The aim here is to find the biaxial strain in the (110) plane at which the mean nearest-neighbour distance of MnFeNi9Pt (P4mm) equals 2.470 Å to within 0.002 Å. The calculations use MACE-MPA-0 as implemented in MACE. Calculations are available only at -2.4, -1.6, -0.8 and 0 %.

At 0 %, the starting point, the value is 2.513 Å. It is known that stretching a crystal usually moves its atoms apart. Given a result that is too high, the search continued with −0.8 %, which gave 2.499 Å. A straight line through the last two runs reaches the target at about −2.46 %. The nearest available setting is −2.4 %, which gives 2.470 Å. This lies within the tolerance, and the search ends after three runs.

All runs described in this section are collected in the following table, in the order in which they were performed.

```
strain (%)  mean nearest-neighbour distance (Å)
0                                         2.513
−0.8                                      2.499
−2.4                                      2.470
```